### Effective electron mass among crystals that contain caesium

Goal: among 9 crystals that contain caesium, find one with an effective electron mass of 0.25 mₑ, within 0.02 mₑ. Effective electron mass is calculated one candidate at a time with GLLB-SC in GPAW. All structures were relaxed with r2SCAN before these calculations.

For each candidate, minimum direct gap is already known from earlier calculations:

```
candidate                   minimum direct gap (eV)
Cs2PtC2 (P-3m1)                               2.733
CsPbI3 (cubic perovskite)                     2.417
CsKSnH6O6 (R3)                                6.972
CsF (rock salt)                              10.703
Cs2S3 (Cmc2_1)                                3.049
Cs2KInI6 (Fm-3m)                              2.711
Cs2LiYCl6 (Fm-3m)                             8.459
CsPbBr3 (cubic perovskite)                    2.959
CsCu2Cl3 (Cmcm)                               4.628
```

Earlier results for crystals that contain caesium show that a larger minimum direct gap mostly comes with a larger effective electron mass. This guides the choice of candidate.

The first crystal calculated is CsPbI3, with an effective electron mass of 0.20 mₑ.

This lies below the target. A crystal with a larger minimum direct gap is tried next: CsPbBr3, at 2.959 eV. The result is 0.25 mₑ.

Target met. This crystal ends the search after two runs.